Search over biaxial strain in the (001) plane for a target mean nearest-neighbour distance of Mg3ZnO4 (I4/mmm)

Target: a mean nearest-neighbour distance of 2.101 Å (tolerance 0.002 Å) for Mg3ZnO4 (I4/mmm), to be reached by adjusting the biaxial strain in the (001) plane. Method PBEsol, code ABINIT. Runs are possible at 0, +1.2, +2.4 and +3.6 % only.

At +3.6 %, the result is 2.059 Å. Too low at the extreme setting, so the next run moves inward. At +1.2 % the result is 2.090 Å. A straight line through the last two runs reaches the target at about +0.3 %. The nearest available setting is 0 %, which gives 2.102 Å. This meets the target: 0 % gives 2.102 Å.

The table lists every run above in the order of execution.

<table>
<tr><th>strain (%)</th><th>mean nearest-neighbour distance (Å)</th></tr>
<tr><td>3.6</td><td>2.059</td></tr>
<tr><td>1.2</td><td>2.090</td></tr>
<tr><td>0</td><td>2.102</td></tr>
</table>